What we set out to find was the biaxial strain in the (11-20) plane that brought the strain normal to the plane of BaCd2P2 (P-3m1) to 2.02 % within 0.20 %, using r2SCAN calculations in VASP. Only the settings -3, -1.5, +1.5 and +3 % are admissible for the calculations.

To begin with we ran at +1.5 %, and the result was -0.84 %. Since a crystal that is stretched in a plane usually gets thinner across it, and our value was too low, we went to -1.5 % next. It came out at 0.91 %. We drew a straight line through the last two points, which hit the target near -3.4 %. We ran at -3 %, the closest setting we had, and got 1.89 %. That fell inside the tolerance, and we were done after three runs.